Picking a crystal by its bulk modulus from crystals of space group Pmmn

Here we have 15 crystals of space group Pmmn, and we look for one with a bulk modulus of 223.39 GPa, within 8.00 GPa. The bulk modulus is calculated for one candidate at a time with PET-MAD-S 1.6 in UPET 0.3.1.

From earlier calculations we already know the mean nearest-neighbour distance of each candidate. Here they are:

```
candidate,mean nearest-neighbour distance (Å)
BaSrCl4,3.046
ScInN2,2.252
ScTiN2,2.143
Zr2CN,2.304
VPdPt,2.655
HfTiC2,2.209
WMoB8,1.871
LiAgCl2,2.591
Cu2AgSn,2.699
Au3Pb,2.862
TiV,2.571
YScN2,2.298
Li2Al3Ag3,2.720
CaCdF4,2.335
K3AuSi4,2.757
```

We can use a trend seen in earlier results for crystals of space group Pmmn. Those with a larger mean nearest-neighbour distance mostly have a lower bulk modulus, which tells us where to look.

We begin with ScInN2, and the result is 192.34 GPa. The value is below the target. We move to a smaller mean nearest-neighbour distance and pick ScTiN2, with 2.143 Å, which gives 237.89 GPa. With a straight line through the last two results, the target should be at a mean nearest-neighbour distance of about 2.178 Å. Nearest to that among the rest is HfTiC2, at 2.209 Å, which gives 223.47 GPa. This crystal meets the target of 223.39 GPa, so no more candidates need to be checked. In total the search took three runs.